The question here is which of 11 films with (001) faces that contain oxygen reaches an ionisation energy of 4.310 eV, within 0.100 eV. Candidates are calculated one after the other with HSE06@PBE, using GPAW 26.7.0. The calculations use structures that had first been relaxed with PBEsol.

Listed below is the band gap for each candidate, known from calculations carried out earlier.

```json
[
  {"candidate": "Na3PS3O(001)", "crystal structure": "–", "film": "14 Å, O at the surface", "band gap (eV)": 3.35},
  {"candidate": "Ba2ZrO4(001)", "crystal structure": "I4/mmm", "film": "13.4 Å", "band gap (eV)": 4.17},
  {"candidate": "SrO(001)", "crystal structure": "rock salt", "film": "7.7 Å", "band gap (eV)": 3.77},
  {"candidate": "NbAlO4(001)", "crystal structure": "C2/m", "film": "18.5 Å", "band gap (eV)": 5.28},
  {"candidate": "MgSiO3(001)", "crystal structure": "C2/c", "film": "4.9 Å", "band gap (eV)": 5.10},
  {"candidate": "Hf3W2O10(001)", "crystal structure": "–", "film": "8 Å, W at the surface", "band gap (eV)": 1.35},
  {"candidate": "SiGeO4(001)", "crystal structure": "C2", "film": "12.7 Å", "band gap (eV)": 4.78},
  {"candidate": "Ca3Mo3S4O8(001)", "crystal structure": "–", "film": "8 Å, S at the surface", "band gap (eV)": 2.90},
  {"candidate": "YNbO4(001)", "crystal structure": "P2/c", "film": "5.3 Å", "band gap (eV)": 6.08},
  {"candidate": "Bi2O3(001)", "crystal structure": "Pccn", "film": "5.6 Å", "band gap (eV)": 2.53},
  {"candidate": "CaMgO4(001)", "crystal structure": "P2_1/c", "film": "10.3 Å", "band gap (eV)": 4.93}
]
```

Earlier results for films with (001) faces that contain oxygen show that those with a larger band gap mostly have a higher ionisation energy. This guides the choice of candidates.

The search begins with Bi2O3(001), which gives 7.224 eV. The last result is too high, so a crystal with a smaller band gap is next: Hf3W2O10(001), whose band gap is 1.35 eV. It gives 4.330 eV. This crystal meets the target of 4.310 eV, which ends the search.